Among 13 crystals that contain carbon, I looked for one with a minimum direct gap of 1.84 eV within 0.10 eV, calculating the minimum direct gap with LDA in GPAW for one candidate at a time. The mean nearest-neighbour distance of every candidate is known from earlier calculations and is given in the following table.

```
candidate    structure  mean nearest-neighbour distance (Å)
MgC2            I4/mmm                                1.555
GeC        zinc blende                                1.967
GeSiC2           P-4m2                                1.906
BaCO3         P6_3/mmc                                1.571
CaC2            I4/mmm                                1.674
CO2             P6_222                                1.376
TiSiC2           P-4m2                                1.924
Rb2PtC2          P-3m1                                2.119
CuBC4N4          P-43m                                1.268
Hf2CN4           P-3m1                                1.701
SiGe2C3           P3m1                                1.799
SiC2              P3m1                                1.707
TaAlC2          P6_3mc                                2.007
```

I chose candidates using a trend seen in earlier results for crystals that contain carbon: those with a larger mean nearest-neighbour distance mostly have a smaller minimum direct gap.

The search opened with TiSiC2, which yielded 0.30 eV. The result lies below the target, which calls for a smaller mean nearest-neighbour distance. I took CaC2, at 1.674 Å, and its calculation gave 2.06 eV. A linear estimate from the last two results places the target near a mean nearest-neighbour distance of 1.705 Å. The nearest remaining candidate is SiC2, with 1.707 Å, which gave 3.06 eV. The calculation for SiC2 departs from the rule of thumb, moving away from the target. Other factors besides the mean nearest-neighbour distance evidently play a role. I proceeded with the search. Since the result is above the target, the next candidate was GeSiC2, with a larger mean nearest-neighbour distance of 1.906 Å. This gave 1.82 eV. The crystal thus meets the criterion, and the search was complete after four runs.